Setting biaxial strain in the (0001) plane so that Sn3Te2Se4 (P-3m1) has the wanted mean nearest-neighbour distance

Search over biaxial strain in the (0001) plane for Sn3Te2Se4 (P-3m1): the mean nearest-neighbour distance should come to 2.834 Å within 0.002 Å. Calculations: PBE+D3(BJ), VASP. Runs are limited to -2, -1, 0, +1 and +2 %.

Starting at 0 %, the result is 2.815 Å. So far the result is too low. Because stretching a crystal usually moves its atoms apart, the search moves to +1 %. The result there is 2.825 Å.

The last two points put the target near +1.9 % on a straight line. Run at +2 %, the nearest available, gives 2.835 Å. This meets the target within the tolerance, and no further runs are needed.